### Matching a target longitudinal speed of sound within a set of crystals that contain oxygen

Among 9 crystals that contain oxygen, we look for one with a longitudinal speed of sound of 6.536 km/s within 0.060 km/s, calculating the longitudinal speed of sound with LAK in VASP for one candidate at a time. The table below lists the known mean atomic mass of every candidate.

| candidate | structure | mean atomic mass (u) |
|---|---|---|
| SrHfO3 | cubic perovskite | 63 |
| ZnO | rock salt | 41 |
| SrTiO3 | cubic perovskite | 37 |
| SrZrO3 | cubic perovskite | 45 |
| BaSnO3 | cubic perovskite | 61 |
| RbAlO2 | Fd-3m | 36 |
| MgO | rock salt | 20 |
| ZrO2 | fluorite | 41 |
| Zr3GeO8 | P-43m | 40 |

Earlier results for crystals that contain oxygen show that those with a higher mean atomic mass mostly have a lower longitudinal speed of sound. This guides the choice of candidates. The first candidate is SrTiO3, and its longitudinal speed of sound comes out as 8.120 km/s. This is too high, so we turn to a crystal with a higher mean atomic mass: SrHfO3, with 63 u, which gives 6.567 km/s. This crystal is the one the search looks for, so it ends here.